## Looking through crystals with the Heusler structure that contain rhodium for a wanted density

Using PBEsol in VASP 6.6.1, calculate the density of 13 crystals with the Heusler structure that contain rhodium one by one until one comes to 9.5 g/cm³ within 0.1 g/cm³. The table gives the mean atomic mass of every candidate, already known before the search.

| candidate | mean atomic mass (u) |
|---|---|
| Zn2RhRu | 83.7 |
| MnRh2Sn | 94.9 |
| LiAl2Rh | 41.0 |
| LiRh2As | 71.9 |
| CdRh2Sn | 109.2 |
| MgAlRh2 | 64.3 |
| VRh2Sn | 93.9 |
| LiZn2Rh | 60.2 |
| LiTiRh2 | 65.2 |
| Cr2CoRh | 66.5 |
| AlGaRh2 | 75.6 |
| Ga2RhRu | 85.9 |
| TiInRh2 | 92.1 |

Within crystals with the Heusler structure that contain rhodium, earlier results suggest that a higher mean atomic mass mostly means a higher density. Candidates picked with that in mind.

For LiZn2Rh, taken first, the calculated density is 7.6 g/cm³.

Result below target. Next candidate Zn2RhRu, whose mean atomic mass of 83.7 u is higher. It gives 10.5 g/cm³.

A straight line through the last two results puts the target at a mean atomic mass of about 75.6 u. Nearest of those left is AlGaRh2, at 75.6 u, and it gives 9.5 g/cm³.

Match found: this is the crystal that was looked for. Search closed.